Selecting a crystal with a target formation energy from crystals that contain zinc

To identify a crystal with a formation energy of -0.119 eV/atom (tolerance 0.020 eV/atom) among 10 crystals that contain zinc, vdW-DF-C09 calculations were run in SIESTA for one candidate at a time. Values of the mean nearest-neighbour distance from earlier calculations are given for all candidates in the table that follows.

| candidate | structure | mean nearest-neighbour distance (Å) |
|---|---|---|
| Zn2Ga2S5 | P-3m1 | 2.441 |
| MgZn3Ge2O8 | R-3m | 1.893 |
| ScZnGe | P-62m | 2.624 |
| Zn5SeS4 | R3m | 2.351 |
| ZnNiAu2 | P4/mmm | 2.702 |
| Zn2TeSe | P3m1 | 2.495 |
| MgZn5Te3S3 | P31m | 2.425 |
| CsKZnSe2 | P-4m2 | 2.924 |
| Zn2CdTe3 | I-4m2 | 2.699 |
| Zn3Te2Se | C222 | 2.522 |

Earlier results for crystals that contain zinc showed that those with a larger mean nearest-neighbour distance mostly had a higher formation energy. This guided the choice of candidates.

A first calculation for Zn5SeS4 yielded a formation energy of -0.837 eV/atom. As the last result was too low, the search moved to a larger mean nearest-neighbour distance and took ZnNiAu2 (2.702 Å), giving -0.133 eV/atom. This crystal was therefore the one sought, and the search ended.